For KNaCo4Se4 (C2/m), the biaxial strain in the (001) plane that gives an in-plane stress of -1.3 GPa, within 0.1 GPa, is sought here with PBE in VASP. Calculations can be carried out only at the following settings: -1.5, -0.75, +0.75 and +1.5 %.

A first run at -0.75 % yields -0.6 GPa.

At this stage the value is too high. Given that more stretching needs more tensile stress, -1.5 % is the setting to try next, and it gives -1.3 GPa.

This is within the tolerance of the target, and the search ends.